# Finding the biaxial strain in the (001) plane that gives ZnS (zinc blende) a chosen mean nearest-neighbour distance

Using PBE in CP2K 2026.2, I searched for the biaxial strain in the (001) plane at which ZnS (zinc blende) has a mean nearest-neighbour distance of 2.3662 Å, with a tolerance of 0.0010 Å. In practice, runs were possible at the following settings and no others: -1, 0, +1 and +2 %.

At 0 %, the first calculation gives 2.3597 Å.

It is known that stretching a crystal usually moves its atoms apart. As the result up to this point was too low, this pointed towards +1 %, which gave 2.3663 Å. The result is within the tolerance of the target, so the search finished after two runs.